Which strain along [001] under uniaxial stress puts the volume per atom of ZnSnO3 (C2/m) at 12.87 Å³, allowing 0.01 Å³ either way? Runs with PET-OMat-S in UPET 0.3.1 provide the answer. The calculations could be run only at 0, +1.5, +3 and +4.5 %.

The first run, at 0 %, gives 12.79 Å³. A known effect guides the next step: stretching a crystal usually gives it more volume. The value so far is too low. So the search moves to +3 %. That run gives 12.95 Å³. The last two runs define a straight line. It hits the target at roughly +1.5 %. At +1.5 %, the nearest setting, the value is 12.87 Å³. This meets the target closely enough, and the search ends.